At which biaxial strain in the (110) plane does the volume per atom of In2AsP (P-4m2) reach 28.28 Å³, within 0.04 Å³? Calculations with PBE in VASP 6.6.1 are used to find out. For this, the options are -1, 0, +1 and +2 %, with nothing outside that list.

Run one is at 0 % and comes out at 28.02 Å³. The value so far is too low. Since stretching a crystal usually gives it more volume, the next run uses +1 %, which gives 28.26 Å³. Close enough to 28.28 Å³, so no further runs are needed.